I wanted to find the biaxial strain in the (001) plane at which Cs2PbCl6 (Fm-3m) has an in-plane stress of −0.343 GPa (tolerance 0.050 GPa), so I ran Quantum ESPRESSO with PBEsol at several settings. Any run I do has to be at one of -2.4, -1.2, +1.2 and +2.4 %, as no other settings are possible.

The first calculation was at +2.4 %. It came out at 0.337 GPa. The last result was too high, and since more stretching needs more tensile stress, +1.2 % was the sensible next setting. That run gave 0.183 GPa. A straight line through the last two runs reaches the target at about −2.9 %. The nearest setting I could use was −2.4 %, and it gave −0.500 GPa. The last two runs, joined by a straight line, point to about −1.6 %. I went with −1.2 %, the closest I could do, which gave −0.226 GPa. I could not find a setting within the tolerance. The target, −0.343 GPa, lies between what I got for −2.4 % and for −1.2 %, which are next to each other in the list. −1.2 % is closer, with −0.226 GPa, and linear interpolation suggests the target would be reached near −1.7 %.